The aim here is to find the biaxial strain in the (001) plane at which TiCoSb (half-Heusler) attains a static permittivity of 29.84, to within 0.10. The answer comes from calculations with PBEsol, run in VASP. Within this study, a crystal can be computed at -1.2, 0, +1.2 and +2.4 % only.

The first run, at 0 %, gives 30.54. The value exceeds the target. Since one point alone gives no direction, a further run follows at -1.2 %, yielding 29.89. The result falls within the tolerance, which concludes the search.